Finding the strain along [001] under uniaxial stress that gives LaScO3 (Pnma) a chosen minimum direct gap

We look for the strain along [001] under uniaxial stress at which LaScO3 (Pnma) has a minimum direct gap of 5.957 eV. A result within 0.010 eV of this counts as a match. All runs use HSE06 in the unnamed plane-wave code. These calculations did not relax the structures themselves. The structures had already been relaxed with PBEsol. Before we look for an answer, keep in mind that calculations can only be run at a fixed set of settings, namely -1.5, 0, +1.5 and +3 %.

The first run, at 0 %, gives 5.894 eV. The result is lower than we want, but one run cannot tell us the direction to take. We therefore make a second run at +3 %, which gives 5.712 eV. A linear estimate from the last two runs puts the target at about -1.0 %. The nearest setting we can use is -1.5 %, which gives 5.963 eV. This is within the tolerance, so we stop. In total the search needed three runs.